This page records a search for the pressure that gives GaAlSb2 (P-4m2) a lattice parameter a of 4.37 Å, within 0.01 Å. All runs were made with PBE in VASP. Runs may be carried out at 0, 1, 2 and 4 GPa, and at no other settings.

The first run is made at 0 GPa, and 4.40 Å is obtained. It is known that pressure usually shortens the lattice parameters. With the current value too high, the search was therefore moved to 1 GPa, which gave 4.37 Å. This result is accepted, as it falls within the tolerance of the target. The search required two runs.